This search concerns In2SeS (P-3m1). We want the number of layers at which its minimum direct gap is 1.21 eV, within 0.05 eV. All runs use vdW-DF-cx in VASP. The crystal structures were relaxed beforehand with another method, PBE+D3(BJ). Pick the setting from this list: 1, 2, 3 and 4 layers. Other values cannot be run.

First we calculate at 1 layer. This gives 1.76 eV.
The first setting was at the edge of the range. Its result is too high. The remaining settings all lie on one side of it. Next comes 2 layers, which gives 1.21 eV.
This lies within the tolerance. The search took two runs.